We look for the pressure that brings the basal-plane Drude plasma energy of Ag (hcp) to 9.215 eV (tolerance 0.005 eV), calculating with PBEsol in VASP. Runs are only possible at the settings 0, 1.5, 3 and 4.5 GPa.

The search begins at 3 GPa, with a result of 9.200 eV. That is too low, and one run does not show which way to go, so a second run is made at 1.5 GPa. It gives 9.159 eV. The last step went the wrong way, so the next run is at 4.5 GPa, on the other side. It gives 9.225 eV. Neither 3 GPa nor 4.5 GPa gives a result within the tolerance, although the target 9.215 eV lies between them and no setting lies in between. Of the two, 4.5 GPa is closer, with 9.225 eV. A linear estimate places the target at about 3.9 GPa.